Screening crystals of two elements by Debye temperature

The target is a Debye temperature of 614.37 K, with a tolerance of 10.00 K. We compute candidates from 10 crystals of two elements one after the other, using PET-OMat-S in UPET 0.3.1. The candidates and their known mean atomic mass are:

| candidate | structure | mean atomic mass (u) |
|---|---|---|
| VPt8 | I4/mmm | 179 |
| NbC | rock salt | 52 |
| AlAs | zinc blende | 51 |
| NbSi2 | P6_422 | 50 |
| Ti5Co11 | P4mm | 55 |
| Si5Ge | P3m1 | 36 |
| CoRu | Cmcm | 80 |
| ScAl2 | cubic Laves | 33 |
| Cu5W | P6_322 | 84 |
| AlCo | CsCl type | 43 |

Among crystals of two elements, a higher mean atomic mass has mostly gone together with a lower Debye temperature in earlier results, and the search makes use of this. We start with AlCo. The calculation gives 594.50 K. The result lies below the target. We move to a lower mean atomic mass and choose Si5Ge (36 u), which yields 543.07 K. The result for Si5Ge moves away from the target, against the rule of thumb. The mean atomic mass is not all that counts. We continue the search. Since the result is too low, we go to a lower mean atomic mass: ScAl2, at 33 u, gives 609.44 K. The value meets the target of 614.37 K within the tolerance, so this crystal is the one we want.